Here we search for the strain along [11-20] under uniaxial stress that gives CaSi2 (R-3m) a volume per atom of 22.57 Å³, with a tolerance of 0.03 Å³, by running PET-OMat-S calculations in UPET 0.3.1. Runs are available at -2.4, -1.2, 0, +1.2 and +2.4 % and at no other settings.

A first calculation at +2.4 % yields 22.95 Å³. It helps to recall that stretching a crystal usually gives it more volume. With the value too high, this points us toward 0 %, which gives 22.64 Å³. We are closer but not there yet. A run further on, at −2.4 %, gives 22.32 Å³. The runs at −2.4 % and 0 % fall on either side of the target. We therefore try −1.2 %, which lies between them, and get 22.49 Å³. None of the available settings gives a result within the tolerance. The target of 22.57 Å³ falls between the results for −1.2 % and 0 %, which are neighbours. The closest is 0 %, with 22.64 Å³. Linear interpolation between the two results suggests the target would be met at about −0.6 %.

To close this part, the following table gathers all the runs in the order they were carried out.

\begin{tabular}{lr}
\hline
strain (\%) & volume per atom (Å³) \\
\hline
2.4 & 22.95 \\
0 & 22.64 \\
-2.4 & 22.32 \\
-1.2 & 22.49 \\
\hline
\end{tabular}